At which pressure does the volume per atom of AlPt3 (P4/mbm) reach 14.49 Å³, within 0.03 Å³? Calculations with PBEsol in the unnamed code are used to answer this question. Within this study, a crystal can be computed at 0, 1.5, 3 and 10 GPa only.

The search begins at 0 GPa, where the result is 14.56 Å³. It is well established that pressure lowers the volume per atom. As the current result was too high, the setting 1.5 GPa was the sensible next choice, and it returned 14.47 Å³. The value is acceptably close to 14.49 Å³, and no further runs are required. An interpolation between the calculated points places the exact value of 14.49 Å³ near 1.17 GPa.